Which of 9 crystals of space group I-4 has a longitudinal speed of sound of 7.474 km/s, within 0.200 km/s? The longitudinal speed of sound is calculated for one candidate at a time with PBEsol in the unnamed code. The table lists the volume per atom of every candidate, taken from earlier calculations.

```
candidate    volume per atom (Å³)
GaCuHg2Se4                   24.9
LiCuHgPbTe4                  31.5
GaCu2BSe4                    18.9
GaPO4                        15.0
MgCdSi2P4                    20.8
Na2GaInS4                    24.3
Mg2SiGeN4                    11.2
Na2AlGaS4                    22.4
ZnCuAgGeS4                   19.5
```

Among crystals of space group I-4, a larger volume per atom mostly goes with a lower longitudinal speed of sound, according to earlier results. The search uses this.

The first candidate is Na2GaInS4, with a calculated longitudinal speed of sound of 3.873 km/s. Since the value is below the target, a candidate with a smaller volume per atom follows: GaPO4, at 15.0 Å³. Result: 4.067 km/s. To bring the value up, Mg2SiGeN4 is taken next, with a smaller volume per atom of 11.2 Å³. It gives 8.604 km/s. The search ended without a match. The wanted crystal should have a volume per atom between 11.2 Å³ and 15.0 Å³. None of the untried candidates lies in this interval. Closest: Mg2SiGeN4, with 8.604 km/s.